Sought is a crystal among 12 crystals of space group Im-3 whose formation energy is -2.782 eV/atom (within 0.030 eV/atom). Candidates are calculated one after the other with PBE+U, using VASP.

The candidates are listed with their known mean atomic mass.

\begin{tabular}{lr}
\hline
candidate & mean atomic mass (u) \\
\hline
CaTi4Ni3O12 & 30.0 \\
LaCo4Ni3O12 & 37.1 \\
NaV3Mn4O12 & 29.4 \\
InCo7O12 & 36.0 \\
GdMn4P12 & 44.0 \\
DyMn4Co3O12 & 37.6 \\
TbMn4Co3O12 & 37.4 \\
CaNi3Sn4O12 & 44.1 \\
YFe4Ni3O12 & 34.0 \\
CaNi3Pt4O12 & 59.4 \\
KMn4Cr3O12 & 30.3 \\
Cr7AgO12 & 33.2 \\
\hline
\end{tabular}

The candidates were chosen with the help of a trend seen in earlier results for crystals of space group Im-3: where the mean atomic mass is higher, the formation energy is mostly higher as well. The search is started with GdMn4P12. Its formation energy is found to be -0.479 eV/atom. The value lies above the target, and a candidate with a lower mean atomic mass is taken: CaTi4Ni3O12 (30.0 u), which gives -2.785 eV/atom. Since the result lies within the tolerance of the target, the search among the crystals is ended here, after two runs.